The question here is at which biaxial strain in the (001) plane the strain normal to the plane of TaWMo2 (P2/m) reaches -0.8 %, to within 0.2 %. We answer it with EAM calculations in LAMMPS. Runs were not possible at arbitrary settings. We could use -2, -1, +1 and +2 % and no others.

We begin at -2 % and obtain 1.9 %.

The result so far is too high. Since a crystal that is stretched in a plane usually gets thinner across it, the next setting should lie on the side that corrects this, so we ran +1 %, which gave -0.9 %.

That is close enough to the target of -0.8 %, and no further runs were needed. In total the search took two runs.